# Choosing the biaxial strain in the (10-10) plane for a target mean nearest-neighbour distance in Zn5Te3Se2 (R3m)

Our goal here: a mean nearest-neighbour distance of 2.5214 Å for Zn5Te3Se2 (R3m), within 0.0010 Å, by choosing the right biaxial strain in the (10-10) plane. All runs are done with SevenNet-0+D3(BJ) in SevenNet. You can pick from -2, -1, 0, +1 and +2 %, and no other settings are possible for the runs.

The first setting is 0 %, which gives 2.5367 Å. A value that is too high has to be corrected, and because stretching a crystal usually moves its atoms apart, the correction means going to −2 %. That run gives 2.5216 Å. This value is close enough to the target, and we stop after two runs.